The question is this. At which biaxial strain in the (001) plane does the volume per atom of FeHO2 (Pnma) reach 8.77 Å³, within 0.02 Å³? We answer it with calculations using PBE in VASP 6.6.1. Runs can only be made at -0.75, 0, +0.75 and +1.5 %.

The search begins at -0.75 %, and this run gives 8.55 Å³. Here the result is too low. Since stretching a crystal usually gives it more volume, we can tell where to look rather than guess. The next run uses +0.75 %, and it yields 8.76 Å³. The result lies within the tolerance, so no further runs are needed.